The quasiparticle mass enhancement of crystals that contain vanadium and the search for a target value

A quasiparticle mass enhancement of 1.334, within 0.010, is the target. The 12 candidates are crystals that contain vanadium, and each is calculated individually with PBEsol+DMFT in w2dynamics. The crystal structures had been relaxed with r2SCAN before these calculations. The DMFT results are for the paramagnetic state at 600 K.

The candidates are listed below together with their maximum lasting d-shell moment. Each value is taken from earlier calculations.

| candidate | structure | max. lasting moment of a d shell (μB) |
|---|---|---|
| VW2Si6 | Fmmm | 0.212 |
| VIrO4 | Cmmm | 1.692 |
| VIr | P4/mmm | 0.320 |
| TaVSi2P2 | P4mm | 0.108 |
| Ti3VS8 | Immm | 0.833 |
| Ti2VC3 | P-3m1 | 0.134 |
| Zr2VC3 | P-3m1 | 0.192 |
| ZrTaVN3 | P-6 | 0.209 |
| TaNbVN3 | P-6 | 0.130 |
| V5S4 | I4/m | 0.246 |
| V3MoSi2 | Fmm2 | 0.305 |
| VCu3 | P4/mmm | 0.477 |

The choice of candidates rests on earlier results for crystals that contain vanadium. In these, the quasiparticle mass enhancement is mostly larger where the maximum lasting d-shell moment is larger.

The first candidate, V5S4, gives 1.315. Being below the target, this calls for a candidate with a larger maximum lasting d-shell moment. V3MoSi2, at 0.305 μB, gives 1.295. The result for V3MoSi2 moved away from the target, against the rule of thumb. The maximum lasting d-shell moment is therefore not all that counts. A result that is too low calls for a larger maximum lasting d-shell moment. The candidate VCu3 has 0.477 μB. It yields 1.328. With this result, the target of 1.334 is met within the tolerance. The crystal sought has thus been found.